Using PET-OMAD-S in UPET 0.3.1, we went through 12 crystals of space group Cm that contain nitrogen one candidate at a time, looking for one with a formation energy of -1.83 eV/atom, within 0.06 eV/atom. Earlier calculations give the volume per atom for every candidate, as summarised in the following table.

| candidate | volume per atom (Å³) |
|---|---|
| Y2Sc2AlN5 | 12.053 |
| Y2GaN3 | 14.989 |
| Al3B3As2N4 | 13.976 |
| AlB2SbN2 | 14.706 |
| YSc3AlN5 | 11.287 |
| InB2SbN2 | 20.758 |
| GaB2SbN2 | 15.127 |
| AlGa2InAsN3 | 16.167 |
| MgGe2SnN4 | 13.318 |
| Sc4InB2N7 | 11.356 |
| GaIn2N3 | 14.052 |
| ZrHf2TiN4 | 11.001 |

Earlier work on crystals of space group Cm that contain nitrogen shows that their volume per atom and formation energy mostly rise together: a larger volume per atom tends to mean a higher formation energy. This informs our choice. The first candidate is Al3B3As2N4, with a formation energy of -0.41 eV/atom. Since the value is too high, the next candidate should have a smaller volume per atom. We chose ZrHf2TiN4, with 11.001 Å³, and found -1.94 eV/atom. The last two results, joined by a straight line, suggest a volume per atom of about 11.215 Å³. Among the remaining crystals, YSc3AlN5 with 11.287 Å³ is closest. Its result is -1.79 eV/atom. This is close enough to -1.83 eV/atom to satisfy the tolerance, and we take this crystal as the result.